The aim is to find the pressure at which the density of NbInS4 (R-3m) reaches 5.066 g/cm³, within 0.060 g/cm³. Calculations with LDA in SIESTA 5.4.2 answer this. The calculations are available only at the following settings: 0, 5, 10 and 20 GPa.

At 0 GPa, the result is 4.789 g/cm³.

The value obtained so far was too low. It is known that pressure raises the density. The next run therefore used 10 GPa, on the side this points to. It gave 5.252 g/cm³.

The last two runs suggest, by a linear estimate, a setting of about 6.0 GPa. The closest available one is 5 GPa. It gives 5.034 g/cm³.

The target was 5.066 g/cm³, and this result lies within the tolerance. The search therefore ends.